# Which biaxial strain in the (0001) plane gives the wanted strain normal to the plane for VMoN2 (P-3m1)

Target: a strain normal to the plane of -0.818 % for VMoN2 (P-3m1), within 0.200 %. I vary the biaxial strain in the (0001) plane and calculate with MACE-MPA-0, using MACE. My choice is limited to -2.4, -1.2, +1.2 and +2.4 %.

I start at -1.2 %. It gives 0.818 %. I need to correct a value that is too high. Given that a crystal that is stretched in a plane usually gets thinner across it, the setting to try is +1.2 %. It yields -0.854 %. That is within the tolerance, so I stop here. Interpolating between runs, I expect exactly -0.818 % at about +1.15 %.